# Matching a wanted elastic constant C13 within crystals of space group R-3m that contain chlorine

Which of 12 crystals of space group R-3m that contain chlorine has an elastic constant C13 of 18.8 GPa, within 0.8 GPa? The elastic constant C13 is calculated for one candidate at a time with PET-OMAD-S in UPET 0.3.1.

Previous calculations supply the following values of mean nearest-neighbour distance:

| candidate | mean nearest-neighbour distance (Å) |
|---|---|
| Sn2NCl | 2.614 |
| Ba2NCl | 2.898 |
| K5Br2Cl3 | 3.162 |
| Ca2PCl | 2.847 |
| Ba2CuClO2 | 2.294 |
| Ba2AsCl | 3.246 |
| Ba2SbCl | 3.374 |
| Na4TlBrCl4 | 2.871 |
| K2HCl | 2.943 |
| K4PCl | 3.172 |
| Ba2PCl | 3.196 |
| RbLaCl4 | 2.929 |

The choice of candidate follows a pattern seen earlier for crystals of space group R-3m that contain chlorine. Where the mean nearest-neighbour distance is larger, the elastic constant C13 is mostly lower.

The first candidate is Sn2NCl, with an elastic constant C13 of 55.5 GPa.

Since the value exceeds the target, Ba2SbCl follows, with a larger mean nearest-neighbour distance of 3.374 Å. It yields 15.0 GPa.

Based on a straight line through the last two values, the target lies at a mean nearest-neighbour distance of approximately 3.303 Å. The closest candidate not yet calculated is Ba2AsCl, at 3.246 Å, and its result is 17.3 GPa.

A straight line through the last two results puts the target at a mean nearest-neighbour distance of about 3.163 Å. Of the remaining candidates, K5Br2Cl3 comes nearest, with 3.162 Å, and it gives 13.9 GPa.

For K5Br2Cl3 the value went the wrong way, although the rule of thumb suggested otherwise. The mean nearest-neighbour distance alone does not decide the outcome. To raise the result, we choose K2HCl, whose mean nearest-neighbour distance of 2.943 Å is smaller. The calculation gives 10.3 GPa.

Contrary to the expectation from its mean nearest-neighbour distance, K2HCl is further from the target. We continue with this in mind. To raise the result, we choose Ca2PCl, whose mean nearest-neighbour distance of 2.847 Å is smaller. The calculation gives 19.1 GPa.

The search stops here, since this crystal meets the requirement. It took six runs.